Searching films with (001) faces that contain oxygen for a wanted electron affinity

The goal is to find, among 8 films with (001) faces that contain oxygen, one with an electron affinity of 4.1 eV to within 0.1 eV. We compute the electron affinity candidate by candidate, using r2SCAN+D3(BJ) in the unnamed plane-wave code.

Here is the band gap for every candidate, taken from earlier calculations:

<table>
<tr><th>candidate</th><th>crystal structure</th><th>film</th><th>band gap (eV)</th></tr>
<tr><td>Na2Be2O3(001)</td><td>P2_1/c</td><td>12.3 Å</td><td>3.747</td></tr>
<tr><td>SiO2(001)</td><td>rutile</td><td>6.7 Å</td><td>3.307</td></tr>
<tr><td>Ag2CO3(001)</td><td>P2_1/m</td><td>4.9 Å</td><td>1.769</td></tr>
<tr><td>HfO2(001)</td><td>P2_1/c</td><td>10.5 Å</td><td>4.684</td></tr>
<tr><td>CO2(001)</td><td>P4_12_12</td><td>8.5 Å</td><td>6.316</td></tr>
<tr><td>LaSbO4(001)</td><td>Pbcn</td><td>7.7 Å</td><td>2.836</td></tr>
<tr><td>Ag2SeO4(001)</td><td>Fddd</td><td>9.4 Å</td><td>1.254</td></tr>
<tr><td>SnO2(001)</td><td>rutile</td><td>9.7 Å</td><td>1.252</td></tr>
</table>

Because earlier results for films with (001) faces that contain oxygen show a larger band gap mostly paired with a smaller electron affinity, the band gap guides which candidate to try.

The search opens with CO2(001), with an electron affinity of 3.1 eV. This undershoots. The search turns to HfO2(001), whose band gap is smaller at 4.684 eV. The result is 2.8 eV. That didn't go as expected. With HfO2(001) we landed further from the target, so clearly the band gap isn't all that matters. To bring the value up toward the target, a smaller band gap was tried: LaSbO4(001), at 2.836 eV, which gave 3.7 eV. From a straight line through the last two results, we'd want a band gap around 2.015 eV. That points to Ag2CO3(001) (1.769 eV), with a result of 4.1 eV. So this is the crystal we were looking for.